## A target density among crystals that contain aluminium

The question is which of 15 crystals that contain aluminium reaches a density of 4.28 g/cm³, with a tolerance of 0.30 g/cm³. MACE-MPA-0 calculations in MACE 0.3.16 test one candidate at a time.

Each candidate comes with a known mean atomic mass:

| candidate | structure | mean atomic mass (u) |
|---|---|---|
| Sc2AlGaP4 | P3m1 | 39 |
| Zr2TaAlW4 | P4/mmm | 141 |
| AlGa2P3 | C222_1 | 43 |
| AlGaIn2P4 | R3m | 56 |
| GaAlP2 | Ima2 | 40 |
| Sc2Al2As3N | I4/mmm | 48 |
| AlGa2Sb3 | I-4m2 | 89 |
| MnAlAgPt | F-43m | 96 |
| Lu2AlGaS5O | Cm | 62 |
| AlCu2Au | Pmmm | 88 |
| AlInP6O18 | P1 | 24 |
| AlP | wurtzite | 29 |
| Al2GaB3Sb6 | P3m1 | 74 |
| AlGa2InP3N | Cm | 49 |
| LaTa2AlO8 | P2 | 55 |

Among crystals that contain aluminium, a higher mean atomic mass mostly goes with a higher density, according to earlier results. The choice of candidate follows this.

The first calculation, for AlInP6O18, gives 3.01 g/cm³. Too low, so the search moves to a higher mean atomic mass. Sc2AlGaP4, at 39 u, gives 2.73 g/cm³. The result for Sc2AlGaP4 moved away from the target, against the rule of thumb, so mean atomic mass is not all that counts. The search goes on. Since the value is too low, LaTa2AlO8 follows, with its higher mean atomic mass of 55 u. The result is 7.29 g/cm³. By a straight line through the last two results, the target lies at a mean atomic mass of roughly 44 u. Next is AlGa2P3 (43 u), with a result of 3.44 g/cm³. Linear estimate from the last two results: a mean atomic mass of about 46 u. The closest remaining candidate is Sc2Al2As3N, at 48 u, giving 4.41 g/cm³. This crystal meets the target within the tolerance, which ends the search.